### Selection of crystals of space group R3m that contain selenium by Fermi velocity

This memo describes a search among 13 crystals of space group R3m that contain selenium for one with a Fermi velocity of 4.30 ×10⁵ m/s, within 0.10 ×10⁵ m/s. Candidates are calculated one by one with PBEsol in VASP. The mean atomic mass of each candidate is already known and is listed below.

```
candidate	mean atomic mass (u)
MnZnSeS	57.84
InAuSeS	105.71
YSbTeSe	104.31
KVSe2	62.00
YAsTeSe	92.60
FeCuTeSe	81.49
CuBiSe2	107.62
CoCuTeSe	82.26
HgPbTeSe	153.59
AuSbSe2	119.17
ZrAgTeSe	101.42
AuBiSeS	129.25
AlAuSe2	95.47
```

Earlier results for crystals of space group R3m that contain selenium show that those with a higher mean atomic mass mostly have a higher Fermi velocity. This guides the choice of the next candidate.

A first calculation, for CoCuTeSe, gives 3.87 ×10⁵ m/s. With the result too low, a candidate with a higher mean atomic mass is selected, namely YAsTeSe at 92.60 u. It yields 3.88 ×10⁵ m/s. The result lies below the target, so ZrAgTeSe is taken next because of its higher mean atomic mass of 101.42 u. It gives 3.96 ×10⁵ m/s. A straight line through the last two results puts the target at a mean atomic mass of about 138.90 u. Of the remaining candidates, AuBiSeS comes nearest (129.25 u), and it gives 6.02 ×10⁵ m/s. Drawing a straight line through the two most recent results gives a mean atomic mass of roughly 106.01 u. Among those left, InAuSeS (105.71 u) is nearest and yields 5.66 ×10⁵ m/s. With the result too high, a candidate with a lower mean atomic mass is selected, namely YSbTeSe at 104.31 u. It yields 4.38 ×10⁵ m/s. This crystal matches the target of 4.30 ×10⁵ m/s within the tolerance. The search ends after six runs.